Goal: a basal-plane product of resistivity and mean free path of 17.46 ×10⁻¹⁶ Ω m² ± 0.50 ×10⁻¹⁶ Ω m² among 14 crystals of space group I4/mmm. Candidates are calculated one by one (PBEsol, VASP). Known volumes per atom of the candidates, from earlier calculations:

| candidate | volume per atom (Å³) |
|---|---|
| WMo2 | 15.47 |
| Cu2PtRh | 12.94 |
| LaGe2 | 25.62 |
| Ru2Ge3 | 14.31 |
| SrGa4 | 20.52 |
| Ti2VC3 | 9.49 |
| BaRu2As2 | 20.71 |
| Ti2MoCN2 | 9.63 |
| Co2NiCu | 10.63 |
| BaMg4 | 30.97 |
| TiRu3 | 13.81 |
| LiHf2 | 20.34 |
| YNi2GeB2 | 12.89 |
| AgPd3 | 15.01 |

In earlier results for crystals of space group I4/mmm, volumes per atom and basal-plane products of resistivity and mean free path mostly rise together, a larger volume per atom going with a larger basal-plane product of resistivity and mean free path. This guides the choice.

BaRu2As2 comes first and yields 24.40 ×10⁻¹⁶ Ω m².

Too high. Next is Cu2PtRh, whose volume per atom is smaller (12.94 Å³). Result: 5.40 ×10⁻¹⁶ Ω m².

Linear estimate from the last two results: volume per atom about 17.87 Å³. Closest remaining: WMo2 at 15.47 Å³, result 6.80 ×10⁻¹⁶ Ω m².

Too low, hence SrGa4, with volume per atom 20.52 Å³, which is larger. It gives 17.77 ×10⁻¹⁶ Ω m².

This matches 17.46 ×10⁻¹⁶ Ω m² within the tolerance, so this crystal is the one looked for.